Search over strain along [110] under uniaxial stress for a set density of ZrO2 (P4_2/nmc)

Question: at which strain along [110] under uniaxial stress does the density of ZrO2 (P4_2/nmc) reach 5.724 g/cm³, within 0.005 g/cm³? Calculations with MACE-MPA-0 in MACE are used to find out. Runs can be done only at 0, +1, +2 and +3 %.

Beginning with 0 %, the value comes out at 5.799 g/cm³.

So far the value is too high. Known from physics: stretching a crystal usually lowers its density. Next run uses +2 % and gives 5.727 g/cm³.

That is within the tolerance of the target, so the search stops here.